Among 10 crystals that contain gallium, I search for a maximum atomic spin moment of 2.978 μB within 0.100 μB, using r2SCAN in VASP 6.6.1 for one candidate after another. The mean nearest-neighbour distance of each candidate is known from earlier calculations and is listed below.

```
candidate,mean nearest-neighbour distance (Å)
Mn3GaCo4 (P4/mmm),2.45
SmGa3Pt (I-4m2),2.67
Ga2CoO4 (spinel),1.98
V4GaSe8 (F-43m),2.42
V5MnGa2Co8 (Amm2),2.45
MnGaNi2 (Heusler),2.50
MnGaCo2 (Heusler),2.46
MnGaPd2 (Heusler),2.67
MnGaPt2 (Heusler),2.68
Ga2CoIr (P4/mmm),2.57
```

I chose candidates with this in mind: among crystals that contain gallium, earlier results show that the maximum atomic spin moment is mostly larger where the mean nearest-neighbour distance is larger.

For MnGaPt2, the first candidate, I get 4.021 μB. Too high, so next comes MnGaNi2 with a smaller mean nearest-neighbour distance of 2.50 Å, giving 3.748 μB. A linear estimate from the last two results points to a mean nearest-neighbour distance near 1.99 Å. The closest remaining candidate is Ga2CoO4, at 1.98 Å, which gives 2.653 μB. The last result falls short, so I turn to V4GaSe8, whose mean nearest-neighbour distance of 2.42 Å is larger. This gives 1.401 μB. Contrary to the rule of thumb, V4GaSe8 took the value further from the target. The mean nearest-neighbour distance clearly does not decide everything, and I go on. To bring the value up, I pick MnGaCo2, with a larger mean nearest-neighbour distance (2.46 Å), and get 3.030 μB. It matches the target of 2.978 μB, so the search ends with this crystal.